To locate the biaxial strain in the (110) plane at which ZnSiAs2 (I-42d) attains a volume per atom of 21.50 Å³ within 0.05 Å³, we performed r2SCAN calculations in VASP 6.6.1 at several settings. Within the present set of calculations, the setting can take only the values -3.6, -2.4, -1.2 and 0 %, and values in between are not accessible.

The first run, at −3.6 %, gives 20.43 Å³. As the current result is too low and stretching a crystal usually gives it more volume, the search continues on the side this indicates, with −2.4 %. That run gives 20.76 Å³.

Drawing a straight line through the two most recent results, we estimate that the target is reached near +0.3 %. We therefore run at 0 %, the closest available setting, and obtain 21.47 Å³. The target of 21.50 Å³ is thus met within the tolerance, which concludes the search.